## Finding the thickness of a film with (001) faces at which MgTa2O6 (P4_2/mnm) has the minimum direct gap we want

Take MgTa2O6 (P4_2/mnm). We change its thickness of a film with (001) faces until the minimum direct gap is 2.63 eV, within 0.02 eV. The calculations are PBEsol, done in VASP. Nothing between the listed points is computed. The available settings are 4.6, 9.2, 13.8 and 18.4 Å.

The first run is at 9.2 Å. It gives 2.57 eV. That is too low. One run does not tell us which way to go, so we try 18.4 Å. It gives 2.68 eV. The target lies between the results at 9.2 Å and 18.4 Å. So we try 13.8 Å, which is in between. It gives 2.63 eV. This is close enough to 2.63 eV. We are done, after three runs.